At what biaxial strain in the (010) plane does the volume per atom of CrO3 (Ama2) reach 14.617 Å³, to within 0.020 Å³? We answer this with calculations using PBE+D3(BJ) in VASP. The runs are restricted to -0.8, 0, +0.8 and +1.6 %, and no other settings can be used.

At 0 %, the first calculation gives 14.566 Å³. The current value is too low, and stretching a crystal usually gives it more volume. This points towards +1.6 %, where the result is 14.790 Å³. Between 0 % and +1.6 % lies the target, so we run at +0.8 % and get 14.680 Å³. Although 14.617 Å³ falls between the results for 0 % and +0.8 %, neither is close enough, and there is no setting between them to try. We therefore report 0 %, at 14.566 Å³, as the closest. Interpolating linearly between the two suggests the target would be reached at about +0.36 %.